Calculations with VASP at the r2SCAN level are used to find the biaxial strain in the (110) plane at which SnO2 (rutile) has a minimum optical phonon frequency of 104 cm⁻¹ ± 3 cm⁻¹. No runs are provided outside the set -2, -1, 0, +1 and +2 %.

Starting value: 119 cm⁻¹ at 0 %.

This is too high. A single run does not show which direction lowers the value, so a second run is made at +1 %. It gives 130 cm⁻¹.

From the last two points, a straight line predicts the target at about -1.4 %. Running at -1 %, the nearest available value, gives 104 cm⁻¹.

That lies within the tolerance, so no further runs are made.